The question was which of these 13 crystals that contain hafnium reaches a maximum zone-centre phonon frequency without LO shift of 627 cm⁻¹, give or take 9 cm⁻¹. I worked through them one by one with PET-OMat-S in UPET.

I already had the mean nearest-neighbour distance of every candidate from previous calculations, listed below.

```
candidate,mean nearest-neighbour distance (Å)
ZrHf2MoN4 (P2/m),2.230
HfTaRu4Si4 (P4/mmm),2.471
Hf2NCl (P-6m2),2.424
Hf3VO8 (P-4m2),2.036
Zr5HfN6 (P2/m),2.273
Hf2Ti2NbN5 (I4mm),2.177
Hf2CrWN2 (P4mm),2.169
Hf2Nb2VN5 (I4/mmm),2.152
HfCoRuSi2 (Cmme),2.402
Hf2TiNbSi4 (Pmmm),2.628
Na2HfCoO4 (C2/m),2.181
HfTi2MoO8 (Pmmm),2.009
HfTaC2 (P4/mmm),2.273
```

I chose with one rule in mind: for crystals that contain hafnium, earlier results show the mean nearest-neighbour distance and the maximum zone-centre phonon frequency without LO shift mostly move in opposite directions, so a larger mean nearest-neighbour distance points to a lower maximum zone-centre phonon frequency without LO shift. I began with Hf2TiNbSi4 and found a maximum zone-centre phonon frequency without LO shift of 364 cm⁻¹. As the last result was too low, the search moved to a smaller mean nearest-neighbour distance and took Hf2Ti2NbN5 (2.177 Å), giving 616 cm⁻¹. The last two points, on a straight line, suggest a mean nearest-neighbour distance of about 2.157 Å. Among those left, Hf2Nb2VN5 is nearest with 2.152 Å. It came out at 633 cm⁻¹. So this is the crystal I was looking for, and I stopped after three runs.